Share of Cd replaced by Zn as a handle on the entropy at 298 K of CdSe (wurtzite)

Here's a search for the share of Cd replaced by Zn at which CdSe (wurtzite) has an entropy at 298 K of 43.39 J/(K·mol of atoms) (tolerance 0.30 J/(K·mol of atoms)). All runs are PBEsol, done in VASP 6.6.1. Only 0, 25, 50, 75 and 100 % are available as settings for the runs, so intermediate values can't be checked directly.

Starting at 25 %, the result is 41.88 J/(K·mol of atoms).

Too low. With only one point it isn't clear which way to move, so I tried 75 % next and got 38.40 J/(K·mol of atoms).

Going by a straight line through the previous two points, the target should be near 3 %. At 0 %, the nearest setting on offer, the result is 43.39 J/(K·mol of atoms).

This one is inside the tolerance, which ends the search.